**Finding a crystal with the wanted net spin moment per atom among crystals of space group P4mm**

Which of these 10 crystals of space group P4mm has a net spin moment per atom of 0.997 μB, within 0.050 μB? I calculated the net spin moment per atom with PBE in GPAW, one candidate at a time. Before these calculations, the structures had been relaxed with PBEsol.

The density of states near the Fermi level of each candidate is already known from earlier calculations, and I list it in the table below.

<table>
<tr><th>candidate</th><th>DOS within 0.2 eV of the Fermi level (states/eV per atom)</th></tr>
<tr><td>Mg2Fe3Co3C2</td><td>0.700</td></tr>
<tr><td>MnFeCo3Pt3</td><td>1.074</td></tr>
<tr><td>Mn3Ir3Sn2</td><td>0.866</td></tr>
<tr><td>VPbO3</td><td>0.268</td></tr>
<tr><td>PtRuSiGe</td><td>0.556</td></tr>
<tr><td>AlGaCoPd</td><td>0.442</td></tr>
<tr><td>Co3Ni3Ru2</td><td>1.538</td></tr>
<tr><td>Fe3PdPt</td><td>0.720</td></tr>
<tr><td>Na2Mn2CS</td><td>0.620</td></tr>
<tr><td>BaYMnCuO5</td><td>0.228</td></tr>
</table>

For crystals of space group P4mm, earlier results point to a pattern: a higher density of states near the Fermi level usually comes with a larger net spin moment per atom. That is what I went by here.

1. For Na2Mn2CS, the first one I calculated, the net spin moment per atom is 0.352 μB.
2. To bring the value up I chose MnFeCo3Pt3, with a higher density of states near the Fermi level (1.074 states/eV per atom). It gives 1.400 μB.
3. The linear estimate from the last two points gives a density of states near the Fermi level of about 0.899 states/eV per atom. Of the remaining crystals, Mn3Ir3Sn2 comes closest at 0.866 states/eV per atom, with 1.027 μB.

This crystal fits the target within the tolerance, and I stopped the search after three runs.